# Step by step: choosing the strain along [010] under uniaxial stress for a wanted density in HfTiMo2C4 (C2/m)

Here we want to know what strain along [010] under uniaxial stress brings the density of HfTiMo2C4 (C2/m) to 9.026 g/cm³, within a tolerance of 0.007 g/cm³. Each step is a calculation with PBE using the unnamed plane-wave code. You cannot pick any value you like here. Runs are possible at -3, -2, -1 and 0 %, and at no other settings.

The first calculation, at −3 %, gives 9.080 g/cm³.
So far the value is too high. Since stretching a crystal usually lowers its density, the next setting should lie on the side this points to, so we try −1 %. It gives 8.983 g/cm³.
A straight line through the last two runs reaches the target at about −1.9 %. The nearest available setting is −2 %, which gives 9.031 g/cm³.
Since this lies within the tolerance, no further runs are needed.

To keep track of what we did, the next table gathers each run in the order it was made.

| strain (%) | density (g/cm³) |
|---|---|
| −3 | 9.080 |
| −1 | 8.983 |
| −2 | 9.031 |